Minimum direct gap of MgBe2N2 (P-3m1) as a function of pressure

Target: a minimum direct gap of 5.16 eV for MgBe2N2 (P-3m1), within 0.01 eV. Variable: pressure. Method: AM05 in ABINIT. The geometries come from an earlier relaxation with PBEsol. The set of possible settings is fixed. It consists of 0, 1.5, 3 and 4.5 GPa.

First run: 0 GPa, giving 5.08 eV. A value that is too low at an end setting leaves one direction open. The search takes that direction. 1.5 GPa gives 5.17 eV. The target was 5.16 eV. This result is within the tolerance, so the search ends. Interpolation between the runs puts exactly 5.16 eV at about 1.33 GPa.